Using LDA in VASP, we went through 11 crystals of space group P4/mmm one candidate at a time, looking for one with a volume per atom of 17.197 Å³, within 0.600 Å³. For guidance we list the known mean atomic mass of each candidate:

| candidate | mean atomic mass (u) |
|---|---|
| SrHf2ZnO6 | 61 |
| Ca2TaBiO6 | 57 |
| KLaZr2O6 | 46 |
| K2LiBiCl6 | 51 |
| TiPbSO2 | 64 |
| Sr2TiSnO6 | 44 |
| KLaSn2O6 | 51 |
| ZnCo6GeC2 | 52 |
| Ba6SiGeO2 | 96 |
| SrNb2SnO6 | 49 |
| GaCuSe2 | 73 |

Earlier results for crystals of space group P4/mmm show that those with a higher mean atomic mass mostly have a larger volume per atom, and we use this to guide the choice among them.

1. The search starts with SrNb2SnO6, which gives 12.736 Å³.
2. The result falls short of the target, which points to a higher mean atomic mass. We therefore take SrHf2ZnO6 (61 u) and obtain 13.133 Å³.
3. Being below the target, this calls for a candidate with a higher mean atomic mass. GaCuSe2, at 73 u, gives 17.338 Å³.

This meets the target of 17.197 Å³ within the tolerance, so the search ends with this crystal.